We have 11 crystals with the Heusler structure. We want one whose volume per atom is 11.18 Å³, give or take 0.30 Å³. Candidates are calculated one by one with r2SCAN in the unnamed plane-wave code. The known values of mean atomic mass for the candidates are as follows.

\begin{tabular}{lr}
\hline
candidate & mean atomic mass (u) \\
\hline
MgScCu2 & 49.09 \\
MgScAu2 & 115.80 \\
AlNi2W & 82.05 \\
ZnFeCo2 & 59.77 \\
VAlNi2 & 48.83 \\
VCo2Si & 49.22 \\
MnInPd2 & 95.65 \\
Mg2AgAu & 88.36 \\
LaTiPt2 & 144.23 \\
MgScAg2 & 71.25 \\
ZnNi2Ge & 63.85 \\
\hline
\end{tabular}

In crystals with the Heusler structure, mean atomic mass and volume per atom mostly move together. Those with a higher mean atomic mass tend to have a larger volume per atom. We choose with this in mind. The first candidate is MnInPd2. Its volume per atom comes out at 16.20 Å³. The result is above the target. We move to VCo2Si, with a lower mean atomic mass of 49.22 u. Its result is 11.16 Å³. This crystal meets the target of 11.18 Å³. The search is complete.